**Search over biaxial strain in the (0001) plane for a target volume per atom in AlGaInP3 (P3m1)**

This search aimed to find the biaxial strain in the (0001) plane that brings the volume per atom of AlGaInP3 (P3m1) to 22.658 Å³, within 0.050 Å³. All runs used PET-OMat-S in UPET. Calculations could be set up at -3, -2, -1 and 0 % and at no other settings.

Starting at −2 %, we obtained 21.963 Å³. Because stretching a crystal usually gives it more volume and the last result was too low, the next setting followed directly: 0 %. Its run gave 22.643 Å³. That result met the target of 22.658 Å³, and no further runs were made.